Among 9 crystals of space group P-62m, one is sought whose density of states near the Fermi level is 1.19 states/eV per atom, within 0.03 states/eV per atom. Each candidate is calculated in turn, using AM05 in SIESTA. All structures had first been relaxed with r2SCAN.

The table below lists the mean atomic mass of each candidate. These values are already known.

```
candidate  mean atomic mass (u)
ZrZnSi                     61.6
ZrRuSi                     73.5
ZrReSi                    101.8
ZrWSi                     101.0
Mg2Ge                      40.4
Rh5Mo                     101.8
Pt5Mo                     178.6
ZrMoSi                     71.8
Pd5Mo                     104.7
```

Earlier results for crystals of space group P-62m show that those with a higher mean atomic mass mostly have a higher density of states near the Fermi level. This guides the choice. The first calculation is for Rh5Mo. Its density of states near the Fermi level is 1.14 states/eV per atom. This is too low. So the next candidate should have a higher mean atomic mass. It is Pd5Mo, with a mean atomic mass of 104.7 u. It gives 0.99 states/eV per atom. The value for Pd5Mo does not follow the rule of thumb. It moved away from the target. Other factors besides the mean atomic mass matter. The search continues. A candidate with a higher mean atomic mass should bring the value up. The next one is Pt5Mo, whose mean atomic mass is 178.6 u, and it gives 1.20 states/eV per atom. So this crystal meets the target of 1.19 states/eV per atom. The search stops.